# Adjustment of the volume per atom of ZrS2 (P2_1/c) by variation of the strain along [001] under uniaxial stress

For ZrS2 (P2_1/c), the strain along [001] under uniaxial stress is to be found at which the volume per atom comes to 19.72 Å³, with a tolerance of 0.02 Å³. The runs are done with PET-OMAD-S in UPET. Runs may be carried out at -0.75, 0, +0.75 and +1.5 %, and at no other settings.

A first run at 0 % gives 19.80 Å³. It is known that stretching a crystal usually gives it more volume. With the current value too high, the search was therefore moved to -0.75 %, which gave 19.71 Å³. This result is accepted, as it falls within the tolerance of the target. The search required two runs.